**Finding the pressure at which CdPbAs2 (P-4m2) reaches a target lattice parameter c**

Using PET-MAD-S 1.6 in UPET 0.3.1, we searched for the pressure at which the lattice parameter c of CdPbAs2 (P-4m2) equalled 6.1075 Å within 0.0100 Å. The available settings were 0, 2, 4 and 8 GPa, and no calculations were made between or beyond them.

A first run was made at 8 GPa. It gave 5.9120 Å. At this stage the value was too low. It is known that pressure usually shortens the lattice parameters. The search therefore continued with 2 GPa, and the result was 6.1049 Å. This was within the tolerance of the target, and the search ended after two runs.